The question for CdAs2 (I4_122) is which pressure gives a density of 6.087 g/cm³ within 0.030 g/cm³. Runs with PET-OMAD-S in UPET 0.3.1 settle it. Calculations can be done at 0, 1.5, 3 and 4.5 GPa only, which sets the resolution of the answer.

The first run, at 0 GPa, gives 5.859 g/cm³. The current result is too low, and pressure raises the density. The search accordingly continues with 3 GPa and obtains 6.251 g/cm³. The straight line through the last two results meets the target at roughly 1.7 GPa. Running at the nearest setting, 1.5 GPa, gives 6.070 g/cm³. With this, the target is met and the search is complete.